This study searches among 10 crystals of space group P31m that contain nitrogen for one with an elastic constant C11 of 188.71 GPa, to within 6.00 GPa, calculating candidates one by one with r2SCAN in the unnamed plane-wave code. For each candidate, the volume per atom has been computed before. The following table lists these values.

```
candidate,volume per atom (Å³)
Al5GaN6,10.57
Al3Ga2InN6,11.51
AlIn5N6,14.58
Al6AsN5,11.90
ScAl2In3N6,13.53
In5BN6,13.45
Sc6AsN5,15.82
GaIn5N6,14.80
In6AsN5,17.25
ScIn5N6,15.38
```

Earlier results for crystals of space group P31m that contain nitrogen show that those with a larger volume per atom mostly have a lower elastic constant C11. This trend guides the choice of the next candidate.

The search starts with AlIn5N6. Its calculated elastic constant C11 is 245.76 GPa. The result lies above the target, so the next choice is Sc6AsN5, with a larger volume per atom of 15.82 Å³. This gives 188.21 GPa. This crystal is therefore the one that was looked for, and the search ends here.